**Finding a target minimum optical phonon frequency among crystals of space group P-42m**

The task is to find, among 8 crystals of space group P-42m, one with a minimum optical phonon frequency of 81.8 cm⁻¹, to within 5.0 cm⁻¹. Each candidate is calculated separately with MACE-MPA-0+D3(BJ) in MACE 0.3.16.

The mean atomic mass of each candidate is already known and is listed in the table below.

| candidate | mean atomic mass (u) |
|---|---|
| ScAlIn2N4 | 44.7 |
| MgZn2SnO4 | 42.2 |
| ScAlGa2N4 | 33.4 |
| Al2GaInSb4 | 90.7 |
| Al2GaInN4 | 36.8 |
| In4SbAsP2 | 89.7 |
| Ga4SbAsP2 | 67.2 |
| ScAlB2N4 | 18.7 |

Within crystals of space group P-42m, the minimum optical phonon frequency has mostly been lower where the mean atomic mass is higher, according to earlier results. This rule, limited to crystals of space group P-42m, steers the choice of candidates.

The search starts with ScAlB2N4, which gives 245.0 cm⁻¹. The value is too high. A higher mean atomic mass should help, so In4SbAsP2 (89.7 u) is next. Its result is 49.2 cm⁻¹. The result falls short, and the next choice is Ga4SbAsP2, whose mean atomic mass of 67.2 u is lower. It yields 71.3 cm⁻¹. That is too low, so the next candidate has a lower mean atomic mass: ScAlIn2N4, with 44.7 u. It gives 105.6 cm⁻¹. After four runs, the search ends without a match. The results so far and the rule that guided the search place the wanted crystal at a mean atomic mass between 44.7 u and 67.2 u, yet none of the untried candidates falls in that range. The closest result was that of Ga4SbAsP2, at 71.3 cm⁻¹.